PET-OMat-S calculations in UPET are used to identify, among 13 crystals of space group P-4m2, a crystal whose maximum zone-centre phonon frequency without LO shift equals 518 cm⁻¹ within 20 cm⁻¹. One candidate is calculated at a time. Below, the candidates are given with the volume per atom known from earlier calculations.

| candidate | volume per atom (Å³) |
|---|---|
| Al3Sb2As | 27.88 |
| ZnPbS2 | 27.25 |
| Ba3Sr3Sn2S2 | 40.31 |
| ZrNbO4 | 11.28 |
| GaInAsP | 25.06 |
| In3AgAs2Te2 | 32.24 |
| Sc2Cu3Ru3C2 | 13.09 |
| InCuTe2 | 31.18 |
| CsLiSnN2 | 19.82 |
| Hf2CoPd3Si4 | 15.20 |
| Ga2SbAs | 26.87 |
| MnFeCo2Ni4 | 11.11 |
| Zn3HgSe4 | 25.28 |

Candidates are selected on the basis that, for crystals of space group P-4m2, earlier results mostly link a larger volume per atom with a lower maximum zone-centre phonon frequency without LO shift.

Calculation of the first candidate, Ba3Sr3Sn2S2, gives 279 cm⁻¹.

Since this result is too low, a crystal with a smaller volume per atom is selected next: ZnPbS2, with 27.25 Å³, which gives 267 cm⁻¹.

This result for ZnPbS2 runs counter to the rule of thumb, so the volume per atom cannot be the sole determining factor. The search continues with the remaining candidates. As the result is too low, Sc2Cu3Ru3C2 is calculated next, its volume per atom of 13.09 Å³ being smaller. It yields 653 cm⁻¹.

A straight line through the last two results places the target at a volume per atom of about 18.04 Å³. Of the remaining candidates, CsLiSnN2 (19.82 Å³) lies closest and gives 510 cm⁻¹.

With this value, the target of 518 cm⁻¹ is reached, and this crystal was taken as the answer after four runs.